### Finding a crystal with a wanted formation energy among crystals that contain arsenic

Goal of this workflow: among 10 crystals that contain arsenic, find one whose formation energy is within 0.0100 eV/atom of -0.4339 eV/atom. The candidates are calculated one at a time in ABINIT 10.8.3 at the LDA level.

Each candidate's mean atomic mass is available from the outset and is listed below.

| candidate | mean atomic mass (u) |
|---|---|
| PdAsP (Cc) | 70.8 |
| Al3As2N (I-4m2) | 40.8 |
| Pd2AsP3 (P1) | 63.4 |
| In2SbAs (P-4m2) | 106.6 |
| Ga2InAs2P (P3m1) | 72.5 |
| GaInAsN (P3m1) | 68.4 |
| GaInAsP (P3m1) | 72.6 |
| GaInSbAs (P3m1) | 95.3 |
| Al4GaAs5 (Imm2) | 55.2 |
| Ga2InSbAs2 (P3m1) | 87.6 |

Previous results for crystals that contain arsenic show formation energy mostly increasing with mean atomic mass, so the candidates are chosen with that in mind.

1. To begin, we calculate GaInAsN and obtain -0.2038 eV/atom.
2. The result is above the target. Next is Al4GaAs5, whose mean atomic mass is lower at 55.2 u, and it comes out at -0.4429 eV/atom.

Since the value is within the tolerance, this is the crystal the search was meant to find.